Task: find the pressure at which AlCuAg2 (P4/mmm) has a mean nearest-neighbour distance of 2.68 Å (tolerance 0.01 Å). Method: PBEsol, in VASP 6.6.1. The admissible settings are 0, 4, 8 and 16 GPa, and no others.

First result, at 0 GPa, is 2.73 Å. The value is too high. Given that pressure usually brings the atoms closer together, the appropriate next setting is 4 GPa. The run with 4 GPa gives 2.70 Å. Estimate (straight line, last two runs): 6.7 GPa. Available setting closest to it: 8 GPa, with 2.68 Å. The result lies within the tolerance around the target 2.68 Å. The search stops after three runs.